Which of 13 crystals that contain manganese has a maximum atomic spin moment of 3.31 μB, to within 0.06 μB? The maximum atomic spin moment is calculated with PBEsol in CP2K, one candidate at a time.

Each candidate has a known volume per atom from earlier calculations. They are as follows.

```
candidate              volume per atom (Å³)
Li2MnSnS4 (Pc)                       21.945
MnNi3 (Cu3Au type)                   10.917
Mn2CoNi (P4/mmm)                     11.697
MnAl2RePb2 (P-4m2)                   19.860
Mn2SeS (R-3m)                        17.600
Mn2CoPt (P4/mmm)                     13.021
MnGe3S4 (Pmmm)                       18.942
Sr3Mn2O8 (R-3m)                      13.734
MnPd (P4/mmm)                        14.582
MnPdSb (half-Heusler)                19.760
MnCdSe2 (R-3m)                       21.103
MnPt (CsCl type)                     14.637
MnHgSe2 (P3m1)                       27.036
```

Earlier results for crystals that contain manganese show that those with a larger volume per atom mostly have a larger maximum atomic spin moment. This guides the choice here, though the rule is drawn from crystals that contain manganese only.

The search starts with Mn2SeS, whose maximum atomic spin moment comes out at 4.43 μB.

That is too high, so next comes a crystal with a smaller volume per atom: Mn2CoNi, at 11.697 Å³. It gives 3.37 μB.

This crystal is the one sought. The search is complete after two runs.